The question is which of 10 point defects in crystals that contain zirconium has a defect formation energy of 4.559 eV, within 0.500 eV. The defect formation energy is calculated for one candidate at a time with SevenNet-0 in SevenNet. Values of maximum shift of a host atom, known for each candidate from previous calculations, are summarised in the following table.

| candidate | crystal structure | defect | max. shift of a host atom (Å) |
|---|---|---|---|
| Zr3TiWC5 | R3m | C vacancy (site 5 of 5), cell of 29 atoms | 0.167 |
| ZrAlB4 | Pmmm | Zr-on-Al antisite, cell of 24 atoms | 0.099 |
| ZrHfO4 | I4_1/a | Zr vacancy, cell of 23 atoms | 0.568 |
| Zr3HfNbN5 | Cm | Zr vacancy (site 3 of 3), cell of 29 atoms | 0.174 |
| ZrHfN2Cl2 | – | Hf vacancy, sheet, cell of 23 atoms | 0.208 |
| ZrHfN2 | Pm | Hf vacancy (site 1 of 3), cell of 23 atoms | 0.138 |
| Zr3TiC4 | Pm-3m | C vacancy (next to 6 Zr), cell of 31 atoms | 0.080 |
| Zr2Ti2Si3Ge | Pm | O interstitial, cell of 33 atoms | 0.325 |
| ZrHf2NbO8 | Amm2 | O vacancy (site 4 of 6), cell of 23 atoms | 0.400 |
| Zr2AuIrSn2 | R3m | Au vacancy, cell of 23 atoms | 0.154 |

For point defects in crystals that contain zirconium, earlier results indicate that the defect formation energy is mostly higher when the maximum shift of a host atom is larger. This trend was applied when selecting candidates.

First, the O interstitial in Zr2Ti2Si3Ge is tried, giving -2.028 eV. The value lies below the target, and a candidate with a larger maximum shift of a host atom is taken: the Zr vacancy in ZrHfO4 (0.568 Å), which gives 15.155 eV. The linear estimate from the last two results is a maximum shift of a host atom of about 0.418 Å. The remaining candidate nearest to that is the O vacancy in ZrHf2NbO8, at 0.400 Å, and it gave 5.124 eV. Search outcome: no match. According to the guiding rule and the values computed so far, the wanted crystal should have a maximum shift of a host atom in the range 0.325 Å to 0.400 Å. No candidate left untested falls within this range. The closest value, 5.124 eV, was given by the O vacancy in ZrHf2NbO8.